### Tuning the band gap of ZnCdSeS (P3m1) by strain along [0001] under uniaxial stress

This entry determines the strain along [0001] under uniaxial stress at which the band gap of ZnCdSeS (P3m1) reaches 1.51 eV, within 0.01 eV, using LAK calculations in VASP 6.6.1. All structures were first relaxed with PBEsol. The data cover the settings 0, +1.2, +2.4 and +3.6 % and no others.

At 0 %, the starting point, the result is 1.58 eV.

Too high a value at the very first setting, which lies at one end of the range, leaves settings on one side only. Of these, +2.4 % is tried next and gives 1.43 eV.

A straight line through the last two runs reaches the target at about +1.1 %. The nearest available setting is +1.2 %, which gives 1.51 eV.

The search is complete after three runs, since the result lies within the tolerance.